Finding the biaxial strain in the (0001) plane that gives LaPt2B (P6_222) the right density

This search looks for the biaxial strain in the (0001) plane that brings the density of LaPt2B (P6_222) to 12.463 g/cm³, to within 0.020 g/cm³, using PBE in SIESTA 5.4.2. Runs are available at 0, +1.5, +3 and +4.5 % and at no other settings.

The first run, at +4.5 %, gives 12.157 g/cm³.

So far the result is too low. Physics offers a guide here: stretching a crystal usually lowers its density. Following that hint, the next run uses +1.5 % and yields 12.359 g/cm³.

A linear estimate from the last two runs points to roughly 0.0 %, so the next run uses the nearest available setting, 0 %, and yields 12.460 g/cm³.

This result is close enough to the target of 12.463 g/cm³, and the search stops.